The question is which of 12 crystals of four elements has an elastic constant C11 of 406 GPa, within 20 GPa. The elastic constant C11 is calculated with PET-MAD-S 1.6 in UPET 0.3.1, one candidate at a time.

Previously calculated values of the volume per atom are shown below. Each row is one candidate.

```
candidate	volume per atom (Å³)
GaIn4Sb2P3 (R3m)	28.117
Cs2CdPbBr6 (Fm-3m)	37.727
SrHfMoO6 (F-43m)	13.878
AlRuWC (P-6m2)	12.205
TaW2MoN4 (P3m1)	10.235
Sn2Pb3Se3S2 (R-3m)	27.617
Ti2NbCN2 (I4/mmm)	10.192
BeAg2SnS4 (I-42m)	21.154
BaCaGa4P4 (P-3m1)	22.288
GeSnTeS (P4/mmm)	26.494
LaCuNCl (R3m)	22.913
Ga5SbAsP3 (R3m)	22.328
```

Among crystals of four elements, a larger volume per atom usually goes with a lower elastic constant C11. The search uses this to pick the next candidate. The first crystal tried is Ti2NbCN2, with an elastic constant C11 of 462 GPa. The value is too high. The next crystal, AlRuWC, has a larger volume per atom of 12.205 Å³. The result is 394 GPa. This crystal meets the target. No further candidates were checked.